Which pressure gives Mg5ZnO6 (P31m) a density of 3.447 g/cm³? We accept any result within 0.030 g/cm³. To find out, we run PET-OMAD-S calculations in UPET. Keep in mind that only a few settings are available. They are 0, 5, 10, 15 and 20 GPa.

Our starting point is 0 GPa. There the calculation gives 3.290 g/cm³.

The current value is too low. Here the physics helps, since pressure raises the density. The next setting is therefore 10 GPa. It gives 3.750 g/cm³.

Let us use a straight line through the last two results. It suggests about 3.4 GPa. The closest setting we can run is 5 GPa. The result there is 3.428 g/cm³.

This is within the tolerance. So the search stops here.